**Search over strain along [1-100] under uniaxial stress for a target maximum zone-centre phonon frequency without LO shift in MgZnO2 (R-3m)**

For MgZnO2 (R-3m), we look for the strain along [1-100] under uniaxial stress that gives a maximum zone-centre phonon frequency without LO shift of 536.83 cm⁻¹ within 0.50 cm⁻¹, using PET-OMAD-S calculations in UPET. We restrict the calculations to the settings -1.6, -0.8, 0, +0.8 and +1.6 %, since the setup admits no others.

At +1.6 %, the first calculation yields 528.51 cm⁻¹.

The value from the first run is too low. That run used an extreme setting, so the search moves to the one side left open and tries 0 %. The result is 534.53 cm⁻¹.

A straight line through the two latest runs points to about -0.61 %. The closest available setting, -0.8 %, returns 536.95 cm⁻¹.

With this result inside the tolerance around the target of 536.83 cm⁻¹, the search concludes after three runs.